Calculations with PBE in VASP determine at which pressure the volume per atom of Mo2SiGe3 (Pm) comes to 15.2 Å³ within 0.1 Å³. The available settings are limited to 0, 5, 10 and 15 GPa.

Our starting point is 0 GPa, with a result of 15.6 Å³. The current value is too high. Since pressure lowers the volume per atom, the next run uses 5 GPa and gives 15.2 Å³. This value is within the tolerance, which ends the search.